**Finding a target density of states at the Fermi level in crystals that contain copper**

Which of 12 crystals that contain copper has a density of states at the Fermi level of 1.07 states/eV per atom, within 0.04 states/eV per atom? We calculate the density of states at the Fermi level one candidate at a time with PBEsol in FLEUR. The structures were relaxed beforehand with PBE.

Known values of the mean atomic mass for the candidates:

| candidate | mean atomic mass (u) |
|---|---|
| CuSn (NiAs type) | 91.13 |
| CuSbS2 (C2/m) | 62.36 |
| ZrTiCu2 (Pmma) | 66.55 |
| CaCuO2 (P4/mmm) | 33.91 |
| GaCu7 (P2/m) | 64.32 |
| AlInFe2Cu2 (P-6m2) | 63.43 |
| ZrNbCu2 (Pmma) | 77.81 |
| CoCu5Sn2 (Pmm2) | 76.76 |
| ZrTaCu2 (Pmma) | 99.82 |
| AlCu7 (P2/m) | 58.98 |
| ZrHfCu2 (Pmma) | 99.20 |
| ZnCu7 (P2/m) | 63.78 |

We use a trend from earlier results for crystals that contain copper: where the mean atomic mass is higher, the density of states at the Fermi level is mostly higher.

For AlCu7, the first candidate, the density of states at the Fermi level is 0.33 states/eV per atom. Below target. ZrHfCu2 has a higher mean atomic mass, 99.20 u, and gives 0.90 states/eV per atom. Too low. Next is ZrTaCu2, whose mean atomic mass is higher, at 99.82 u. The result is 1.09 states/eV per atom. That is the crystal we were after. The search ends.